The question here is which biaxial strain in the (001) plane gives Si3SnO8 (P2/m) an in-plane stress of 6.78 GPa, to within 0.70 GPa. Calculations with rigid-ion Morse, run in LAMMPS, are used to answer it. The possible settings for a run are limited to -1.6, -0.8, +0.8 and +1.6 %, so the answer has to be found among these values.

Run 1 is made at −1.6 %. It gives −7.71 GPa. So far the result is too low. It is known that more stretching needs more tensile stress. The search therefore continues with −0.8 %, and the calculation returns −3.77 GPa. A linear estimate from the last two points puts the target near +1.34 %, so the run is made at +1.6 %, the closest setting available, and gives 6.94 GPa. This value satisfies the tolerance, so the protocol stops at this point.